### Searching crystals with the rutile structure for a wanted density of states near the Fermi level

This search covers 8 crystals with the rutile structure. The target is a density of states near the Fermi level of 0.53 states/eV per atom, within 0.01 states/eV per atom. We run LAK in VASP 6.6.1 for one candidate at a time. For each candidate, the volume per atom is known from earlier work. Here are the values.

| candidate | volume per atom (Å³) |
|---|---|
| IrO2 | 11.05 |
| IrSe2 | 21.54 |
| TaO2 | 12.02 |
| MoO2 | 11.78 |
| RuSe2 | 21.34 |
| RuS2 | 18.12 |
| WO2 | 11.24 |
| SbO2 | 13.72 |

Among crystals with the rutile structure, the density of states near the Fermi level is mostly higher where the volume per atom is larger. This is known from earlier results. We choose candidates with it in mind.

1. We start with MoO2. Its density of states near the Fermi level comes out as 0.20 states/eV per atom.
2. The value is below the target. So the next crystal should have a larger volume per atom. RuS2 has 18.12 Å³, and it gives 0.38 states/eV per atom.
3. This falls short. We try RuSe2, with a larger volume per atom of 21.34 Å³. It gives 0.53 states/eV per atom.

This value is close enough to 0.53 states/eV per atom. We have found our crystal.